# Selecting a crystal from crystals of four elements by its Debye temperature

Among 10 crystals of four elements, we seek one whose Debye temperature equals 215.52 K within 10.00 K, evaluating the candidates one after another with PET-OMat-S in UPET. For each candidate, the mean atomic mass is already available, as shown in the following table.

```
candidate     structure  mean atomic mass (u)
Sc2AlGaN4           P-1                  30.3
Al2Cu2Te3S           C2                  74.5
ZrTaNb2Si8         C222                  56.9
NbVWSi6            I4mm                  55.1
Al2Ga3Sb3N2          Cm                  65.6
Sc2ZrHf5N2         Amm2                 110.2
W2TeS6O3           Cmmm                  61.3
Ga3In2Sb3As2         Cm                  95.4
LiLaCdSb2          Pmmm                 100.4
Y6ScInN8           R-3m                  50.3
```

Previous results for crystals of four elements suggest that their Debye temperature mostly falls as the mean atomic mass rises, being lower where the mean atomic mass is higher. This relation guided which candidates were tried.

1. Starting with W2TeS6O3, the calculated Debye temperature is 366.96 K.
2. The value exceeds the target, so the next candidate has a higher mean atomic mass. This is Al2Cu2Te3S, with 74.5 u, and it gives 254.06 K.
3. To bring the result down, we choose a crystal with a higher mean atomic mass, Ga3In2Sb3As2 at 95.4 u, which gives 233.81 K.
4. Since the result lies above the target, we turn to a crystal with a higher mean atomic mass, namely LiLaCdSb2 (100.4 u), which yields 213.05 K.

This crystal therefore meets the target of 215.52 K, which completes the search after four runs.